Volume per atom of AlAgAs2P2 (C2) as a function of pressure

The task is to find the pressure at which AlAgAs2P2 (C2) has a volume per atom of 21.158 Å³, within 0.050 Å³. The runs use MACE-MPA-0 in MACE 0.3.16. Runs can be made only at 0, 0.5, 1 and 1.5 GPa. Settings in between cannot be run.

Start at 0 GPa. Result: 21.607 Å³.

Because pressure lowers the volume per atom and the current value is too high, the next setting to try is 0.5 GPa. This yields 21.331 Å³.

The last two runs define a straight line. It hits the target near 0.81 GPa. The run at 1 GPa, the nearest setting, gives 21.059 Å³.

No setting reaches 21.158 Å³ within the tolerance. The two neighbouring settings 0.5 GPa and 1 GPa give results on either side of it. Of these, 1 GPa is closer, with 21.059 Å³. Drawing a straight line between the results gives roughly 0.82 GPa.